Locating a target minimum optical phonon frequency among crystals of space group I-42d

Using PBEsol in GPAW, candidates from 11 crystals of space group I-42d are calculated one after another to find a minimum optical phonon frequency of 159.9 cm⁻¹, within 9.0 cm⁻¹. Earlier calculations give the bulk modulus of each candidate, as listed below.

```
candidate  bulk modulus (GPa)
MgSiAs2                  62.7
CdGeAs2                  61.9
MgSiP2                   75.3
MgGeN2                  158.3
MgSiN2                  179.4
AgInTe2                  45.4
ZnGeSb2                  52.9
SrSiAs2                  49.2
Be2SeS                   88.0
Hg2SeS                   55.5
CdPbAs2                  50.1
```

Earlier results for crystals of space group I-42d show that those with a higher bulk modulus mostly have a higher minimum optical phonon frequency, and this guides the choice. First in line is Hg2SeS, whose minimum optical phonon frequency is 21.3 cm⁻¹. Since the result is below the target, the next candidate has a higher bulk modulus. The choice is MgGeN2 (158.3 GPa), which gives 247.6 cm⁻¹. With the result too high, MgSiP2 is chosen for its lower bulk modulus of 75.3 GPa. It yields 114.4 cm⁻¹. The last two results, joined by a straight line, point to a bulk modulus near 103.7 GPa. Next is Be2SeS, whose bulk modulus of 88.0 GPa is closest, and it gives 155.8 cm⁻¹. Thus the crystal being looked for is found after four runs.